## Screening crystals of space group Imm2 that contain antimony for a target density

One at a time, candidates from 14 crystals of space group Imm2 that contain antimony are calculated with PBEsol in VASP, until one shows a density of 6.2 g/cm³ within 0.1 g/cm³. Below, each candidate is listed with its mean atomic mass, which is known beforehand.

\begin{tabular}{lr}
\hline
candidate & mean atomic mass (u) \\
\hline
GaIn2BiSb2 & 125 \\
GeSb2Te2S2 & 91 \\
In2Sb2Te4SeS & 109 \\
In3SbAs2 & 103 \\
Ga2InSb2P & 88 \\
AlIn2SbP2 & 73 \\
AlIn2SbN2 & 68 \\
AlIn2SbAs2 & 88 \\
Al2InSbN2 & 53 \\
Al4BSb2As3 & 59 \\
NbSbAs2I2 & 103 \\
Al3Sb2As4P & 66 \\
Al2GaSbP2 & 51 \\
Ga2In3Sb4As & 105 \\
\hline
\end{tabular}

The choice is guided by a trend seen in earlier results for crystals of space group Imm2 that contain antimony: those with a higher mean atomic mass mostly show a higher density.

First, Ga2In3Sb4As is calculated. Its density is 5.6 g/cm³. Since the value is too low, the search turns to a higher mean atomic mass, choosing GaIn2BiSb2 (125 u). It gives 6.2 g/cm³. This crystal is the one that was looked for, so the search ends after two runs.